Tuning the effective electron mass of K2SnBiAsS6 (P3) by biaxial strain in the (0001) plane

Calculations with r2SCAN in VASP 6.6.1 are used to find the biaxial strain in the (0001) plane at which K2SnBiAsS6 (P3) attains an effective electron mass of 0.69 mₑ, to within 0.01 mₑ. Runs can be carried out at 0, +1, +2 and +3 %, and at no other setting.

The search begins at 0 %, where the result is 0.61 mₑ. The value from the first run, made at the end of the available range, is too low. The search accordingly moves to the settings that remain on one side, beginning with +1 %, which gives 0.63 mₑ.

The last step did not go far enough, so +2 % follows, with a result of 0.66 mₑ. By a linear estimate through the last two points, the target lies at about +3.0 %. The next run therefore uses +3 % and gives 0.70 mₑ. With the result inside the tolerance, the search is complete after four runs.